# Matching a wanted work function within films that contain aluminium

Candidates come from a set of 17 films that contain aluminium, and PBEsol calculations in VASP 6.6.1 give the work function of each in turn until one reaches 4.158 eV, within 0.030 eV.

The following table lists the mean nearest-neighbour distance for each candidate, taken from earlier calculations.

\begin{tabular}{lrrr}
\hline
candidate & crystal structure & film & mean nearest-neighbour distance (Å) \\
\hline
Al3CoNiCu(010) & Amm2 & 6.1 Å & 2.45 \\
Al4Co(001) & I4/m & 7.5 Å & 2.42 \\
Al5Ni(100) & C2/m & 6.7 Å & 2.64 \\
Ti2AlGa(110) & Pmmm & 6.9 Å & 2.73 \\
MgAl2Cu(001) & Cmcm & 14.1 Å & 2.53 \\
Al2CoIr(110) & Heusler & 4.1 Å & 2.52 \\
Al4RuMo(010) & Cmmm & 12.7 Å & 2.58 \\
Al5Cu4Au(010) & Cm & 4.1 Å & 2.51 \\
Al2CoCu(100) & Pmn2\_1 & 6.2 Å & 2.43 \\
Al2CoNi(110) & – & 8 Å, Al at the surface & 2.42 \\
Al3CuRu(110) & I4mm & 8.8 Å & 2.53 \\
Al12W(001) & Im-3 & 7.5 Å & 2.67 \\
Al3Ir(010) & C2/m & 8.7 Å & 2.57 \\
Al5NiAg2(110) & Pmm2 & 7.0 Å & 2.58 \\
AlFeNi2(110) & – & 8 Å, Fe at the surface & 2.42 \\
Al4CoRh2Ru(110) & P4mm & 4.2 Å & 2.49 \\
AlNiRu(001) & Cmcm & 5.7 Å & 2.50 \\
\hline
\end{tabular}

Earlier results for films that contain aluminium show that those with a larger mean nearest-neighbour distance mostly have a smaller work function. This guides the choice of the next candidate.

First, we calculate Al2CoNi(110) and obtain 4.888 eV. The result lies above the target. We move to a larger mean nearest-neighbour distance and take Al5Ni(100) (2.64 Å), which yields 4.141 eV. That identifies the crystal in question, which ends the search after two runs.